Tuning the uniaxial stress of Ba2SrTi3O9 (Cmmm) by strain along [100] under uniaxial stress

The strain along [100] under uniaxial stress giving Ba2SrTi3O9 (Cmmm) a uniaxial stress of 3.4 GPa (within 0.7 GPa) is sought. Each run uses PBE in Quantum ESPRESSO. Runs are available only at -2.4, -1.2, +1.2 and +2.4 %.

Start at -1.2 %. Result: -3.4 GPa. Because more stretching needs more tensile stress, a value that is too low calls for a step toward +2.4 %. Run at +2.4 %: 6.2 GPa. Estimate by straight line: +1.3 %. Next run at +1.2 %: 3.2 GPa. The result is close enough to 3.4 GPa. Search ends.